The defect formation energy of oxygen vacancies in crystals that contain oxygen: a screening study

Calculations with PBE in VASP are made one candidate at a time to find which of 15 oxygen vacancies in crystals that contain oxygen has a defect formation energy of 3.5 eV, within 0.1 eV.

Values of maximum shift of a host atom for all candidates are available from previous calculations:

```
candidate	crystal structure	defect	max. shift of a host atom (Å)
La2MgGeO6	Pmm2	O vacancy (site 1 of 5), cell of 29 atoms	0.685
Mg2Cd3O5	C2/m	O vacancy (next to 2 Cd and 4 Mg), cell of 29 atoms	0.716
MgZn5O6	P3m1	O vacancy (site 6 of 6), cell of 35 atoms	0.307
Ba2ScTaO6	Pmm2	O vacancy (site 4 of 5), cell of 29 atoms	0.168
HfSn3O8	P2/m	O vacancy (site 2 of 4), cell of 23 atoms	0.192
Ga2O3	C2/m	O vacancy (site 2 of 3), cell of 29 atoms	0.358
HfSnO4	Cmmm	O vacancy (next to 1 Hf and 2 Sn), cell of 23 atoms	0.155
MgZnO2	R-3m	O vacancy (next to 6 Zn), cell of 31 atoms	0.475
Mg2ZnO3	C2/m	O vacancy (site 1 of 2), cell of 35 atoms	0.423
LiTi2BiO6	Pmm2	O vacancy (next to 2 Li and 2 Ti), cell of 29 atoms	0.291
Mg2Zn3O5	R3m	O vacancy (site 2 of 5), cell of 29 atoms	0.285
Y2O3	P-3m1	O vacancy (4-fold site), +1% biaxial strain in the (0001) plane, cell of 29 atoms	0.061
Mg3Zn4O7	R3m	O vacancy (site 4 of 7), cell of 41 atoms	0.289
ZrHf3O8	P-42m	O vacancy (next to 2 Hf), cell of 23 atoms	0.101
TiO2	Fd-3m	O vacancy, cell of 23 atoms	0.152
```

As a guide, earlier data on oxygen vacancies in crystals that contain oxygen show that the defect formation energy is mostly lower for those whose maximum shift of a host atom is larger.

For the O vacancy in Mg2ZnO3, the first candidate, the defect formation energy comes out as 5.3 eV. Since the value exceeds the target, a crystal with a larger maximum shift of a host atom is chosen next. This is the O vacancy in La2MgGeO6, at 0.685 Å, which gives 3.5 eV. This matches the target within the tolerance, so this crystal is the one sought.